# Tuning the density of TiAl3 (I4/mmm) by varying the pressure

For TiAl3 (I4/mmm), the pressure was varied to bring the density to 3.456 g/cm³, within 0.010 g/cm³. Each run was an rVV10 calculation in VASP. Because runs were possible at 0, 3, 6 and 9 GPa only, the search was restricted to this set of settings.

A first run was made at 0 GPa. It gave 3.373 g/cm³. At this point the value was too low. From physics, pressure raises the density. Following this, 3 GPa was run next and gave 3.463 g/cm³.

This was within the tolerance of the target, so the search ended. From an interpolation between the runs, exactly 3.456 g/cm³ would be reached at about 2.77 GPa.